**Minimum optical phonon frequency as the selection criterion among crystals of three elements**

The target was a minimum optical phonon frequency of 18.6 cm⁻¹, within 4.0 cm⁻¹, among 14 crystals of three elements. Calculations used GFN1-xTB in tblite 0.8.0, one candidate at a time. The mean atomic mass of each candidate was already known and is listed below.

| candidate | structure | mean atomic mass (u) |
|---|---|---|
| Ga5SbAs4 | R3m | 77.01 |
| Ti3SeS2 | P-6m2 | 47.78 |
| Al3AsP2 | Cm | 36.30 |
| B4P3N | Pmm2 | 18.77 |
| ZrTi6N7 | C2/m | 34.03 |
| Al2In3P5 | Imm2 | 55.33 |
| In4AsP3 | Amm2 | 78.39 |
| Si3PbC4 | Cm | 42.44 |
| SiGe4Sn5 | Cm | 91.22 |
| Al8As5P3 | Amm2 | 42.71 |
| In5As4P | Cm | 90.48 |
| Al3InP4 | P-43m | 39.96 |
| Al3As2P | I-4m2 | 43.63 |
| TiMoS4 | Pm | 45.34 |

The choice of candidates followed a trend seen in earlier results for crystals of three elements: where the mean atomic mass was higher, the minimum optical phonon frequency was mostly lower.

The first calculation, for Al3As2P, returned 62.3 cm⁻¹.

Too high. A higher mean atomic mass was sought, and Al2In3P5, at 55.33 u, gave 50.1 cm⁻¹.

A straight line through the last two results put the target at a mean atomic mass of about 85.54 u. Of the remaining candidates, In5As4P came nearest (90.48 u) and gave 21.9 cm⁻¹.

The search ended with In5As4P, which gave 21.9 cm⁻¹ and met the target.